Among 10 crystals that contain nickel, we search for one whose mean nearest-neighbour distance equals 2.4856 Å to within 0.0100 Å. Each candidate is calculated in turn with SCAN in VASP.

The following table gives the mean atomic mass, already available for all candidates.

| candidate | structure | mean atomic mass (u) |
|---|---|---|
| Al3NiIrRu | P3m1 | 72 |
| Hf2Al3Ni | R-3m | 83 |
| AlNi | CsCl type | 43 |
| Al2NiPt | P2_1 | 77 |
| Ni3Ge | Cu3Au type | 62 |
| Co3NiSi8 | I4/mmm | 38 |
| Ni2AgSn | Heusler | 86 |
| Ni2RuSi6 | P-3m1 | 43 |
| CoNi6Pt | R-3m | 76 |
| NiCuPdSn | F-43m | 87 |

For crystals that contain nickel, earlier results indicate that the mean nearest-neighbour distance is mostly larger where the mean atomic mass is higher. This relation helps in choosing which candidate to try. We begin with Al3NiIrRu, for which the calculation gives 2.5122 Å. This is too high, so a crystal with a lower mean atomic mass is chosen next: Ni3Ge, with a mean atomic mass of 62 u. It gives 2.4860 Å. With Ni3Ge at 2.4860 Å, the target is met.